Using SIESTA with PBEsol, maximum atomic spin moment is calculated candidate by candidate to find which of 9 films with (100) faces that contain oxygen reaches 0.99 μB within 0.07 μB. Previously calculated values of the density of states near the Fermi level for all candidates are collected in the table that follows.

\begin{tabular}{lrrr}
\hline
candidate & crystal structure & film & DOS within 0.2 eV of the Fermi level (states/eV per atom) \\
\hline
BaFe2S2O(100) & Pmmn & 7.7 Å & 0.45 \\
VGeO4(100) & Cmmm & 9.5 Å & 0.30 \\
CaVO3(100) & – & 8 Å, O at the surface & 0.28 \\
TiVO4(100) & I-4m2 & 5.6 Å & 0.33 \\
VO2(100) & P4\_2/mnm & 6.8 Å & 0.40 \\
CoSb2O6(100) & P4\_2/mnm & 9.3 Å & 0.32 \\
Cr2SeO3(100) & – & 9 Å, Se at the surface & 0.40 \\
Cr2SO3(100) & – & 9 Å, S at the surface & 0.35 \\
CrO2(100) & P4\_2/mnm & 4.4 Å & 0.34 \\
\hline
\end{tabular}

Guided by earlier results for films with (100) faces that contain oxygen, in which a higher density of states near the Fermi level mostly accompanies a larger maximum atomic spin moment, the search picks candidates accordingly. The calculation for CoSb2O6(100) comes first and returns 2.65 μB. Next is CaVO3(100), whose density of states near the Fermi level of 0.28 states/eV per atom is lower. Its result is 1.00 μB. This identifies the crystal sought, which concludes the search.